For Al2PN (P-6m2), the aim is a lattice parameter c of 5.3890 Å, within 0.0200 Å. The pressure is varied, and each setting is calculated with PBE+D3(BJ) in VASP 6.6.1. Calculations are available only at 0, 2, 4 and 6 GPa.

The first setting tried is 4 GPa. It gives 5.2749 Å. So far the value is too low. The relevant fact is that pressure usually shortens the lattice parameters. Accordingly, 0 GPa is tried next. Its result is 5.5278 Å.

Fitting a straight line through the last two runs suggests about 2.2 GPa. At 2 GPa, the nearest available setting, the value is 5.3860 Å. With this value the target is reached within the tolerance. The search is complete.